Which of the crystals that contain indium has the wanted maximum zone-centre phonon frequency without LO shift

I was looking for one among 11 crystals that contain indium with a maximum zone-centre phonon frequency without LO shift of 241.4 cm⁻¹, to within 20.0 cm⁻¹. Each candidate was calculated in turn in UPET using PET-OMAD-S. I already had the mean atomic mass for all candidates:

```
candidate,structure,mean atomic mass (u)
In2Au2Te3S,C2,129.8
YAl2InN4,C2/m,39.2
HfInPd2,Heusler,126.5
Al3InAs4,R3m,61.9
GaIn2As3,Imm2,87.4
In7BAs8,Pmm2,88.4
InAu,P6/mmm,155.9
InB3P4,P-43m,33.9
AlIn2As3,Imm2,80.2
Al3In2As5,R3m,68.5
Ga2InBi3N6,P3m1,80.4
```

Earlier results for crystals that contain indium showed that those with a higher mean atomic mass mostly had a lower maximum zone-centre phonon frequency without LO shift, so I used that to guide the choice.

I started with Al3InAs4, which gave 367.5 cm⁻¹. That was too high, so I took a crystal with a higher mean atomic mass next: GaIn2As3, with a mean atomic mass of 87.4 u. It gave 243.5 cm⁻¹. With this crystal inside the tolerance, the search was complete after two runs.